At which pressure does the lattice parameter b of SrCaZr2O6 (Imm2) come to 7.894 Å, within 0.010 Å? This is determined here by calculations with rigid-ion Morse, carried out in LAMMPS. Only the settings 0, 5, 10, 15 and 20 GPa were available for the runs.

Starting from 0 GPa, the first result is 8.110 Å. At this point the result is too high. It is known that pressure usually shortens the lattice parameters. This points the search toward 5 GPa, where the value is 8.027 Å. From the last two runs, a linear estimate puts the target at about 13.0 GPa. The closest setting available is 15 GPa, and there the result is 7.889 Å. That value is close enough to the target of 7.894 Å, and no further runs are needed.